Which of 13 crystals of space group P6_3/mmc has a longitudinal speed of sound of 3.896 km/s, within 0.100 km/s? The longitudinal speed of sound is calculated with PBEsol in VASP 6.6.1, one candidate at a time. Earlier calculations provide these mean nearest-neighbour distances for the candidates:

| candidate | mean nearest-neighbour distance (Å) |
|---|---|
| YGaO3 | 1.99 |
| BaAgBi | 3.11 |
| SrLiP | 2.74 |
| Pd | 2.74 |
| K3Mo2ClO7 | 2.12 |
| ScTi2N | 2.32 |
| BaAgAs | 2.91 |
| TiAlAg | 2.65 |
| NbNi3 | 2.49 |
| Hf2AlN | 2.40 |
| SrAl2As2 | 2.65 |
| SrCuP | 2.62 |
| Ag | 2.86 |

Within crystals of space group P6_3/mmc, earlier results indicate that the longitudinal speed of sound is mostly lower where the mean nearest-neighbour distance is larger. This guides which candidate comes next. The first run, on SrAl2As2, yields 5.288 km/s. Too high, so the search moves to a larger mean nearest-neighbour distance and takes BaAgAs (2.91 Å), which yields 3.805 km/s. That matches the target of 3.896 km/s, so this is the crystal sought. The search ends after two runs.